We had 12 crystals that contain aluminium and wanted one with an elastic constant C12 of 108.8 GPa, give or take 6.0 GPa. Each candidate took its own MACE-MPA-0 calculation in MACE 0.3.16, one after the other. The table below gave the volume per atom for every candidate, taken from earlier calculations.

```
candidate,structure,volume per atom (Å³)
Al3Sb2As,P3m1,27.56
Al2CuRh,Heusler,13.30
YAl2BO6,R32,9.73
MgZnAl4O8,F-43m,9.73
AlRhRu,P3m1,14.07
AlInSe3,R3c,23.37
AlCoBi2O6,P4/mmm,11.13
AlB3As2N2,P3m1,11.41
LuAl3O6,R3,9.75
Al4Pt,I4/m,15.51
Al4AsP3,I-42m,21.28
TiAl3,Cu3Au type,15.53
```

The choice was guided by earlier results for crystals that contain aluminium, where those with a larger volume per atom mostly had a lower elastic constant C12.

1. We started with Al4AsP3, which gave 77.0 GPa.
2. It was too low, so we went for a crystal with a smaller volume per atom. That was TiAl3, at 15.53 Å³, and it came out at 82.8 GPa.
3. To bring the value up, the next pick had a smaller volume per atom. It was Al2CuRh, whose volume per atom was 13.30 Å³, and the result was 155.6 GPa.
4. We drew a straight line through the last two points, which hit the target at a volume per atom of about 14.73 Å³. The closest remaining candidate was AlRhRu (14.07 Å³), and it came out at 142.6 GPa.
5. With the result above the target, we chose Al4Pt, which had a larger volume per atom at 15.51 Å³, and got 111.9 GPa.

Al4Pt came out at 111.9 GPa, which met the target of 108.8 GPa. It had taken five runs.